The biaxial strain in the (010) plane required for a prescribed density in Al12SbAs9P2 (Pm)

At which biaxial strain in the (010) plane does Al12SbAs9P2 (Pm) attain a density of 3.36 g/cm³ within 0.01 g/cm³? I address this question with PBE in the unnamed code. Calculations were feasible at -1.2, 0, +1.2 and +2.4 % and at no other setting.

A first calculation at 0 % results in 3.48 g/cm³. At this point my result was too high. It is known that stretching a crystal usually lowers its density, so the next setting I chose was +1.2 %, and it yielded 3.42 g/cm³. The last two runs, joined by a straight line, put the target at roughly +2.4 %. At +2.4 %, the nearest available setting, I find 3.36 g/cm³. The result agrees with 3.36 g/cm³ within the tolerance, which concluded the search. In total I made three runs.